# Choice of biaxial strain in the (0001) plane for a target volume per atom of AlIn2Sb2As (P3m1)

Runs with PBEsol in GPAW 26.7.0 determine at which biaxial strain in the (0001) plane the volume per atom of AlIn2Sb2As (P3m1) comes to 31.434 Å³, within 0.080 Å³. Results can be obtained for -1.2, 0, +1.2 and +2.4 %, but not for intermediate or other settings.

A first run at 0 % gives 30.369 Å³. The result so far is too low. The search continues on the side indicated by the fact that stretching a crystal usually gives it more volume, with +1.2 % giving 30.880 Å³. By linear estimate from the last two runs, the target lies at about +2.5 %. The run at +2.4 %, the nearest setting available, gives 31.400 Å³. This is within tolerance of the target, 31.434 Å³, and the search ends after three runs.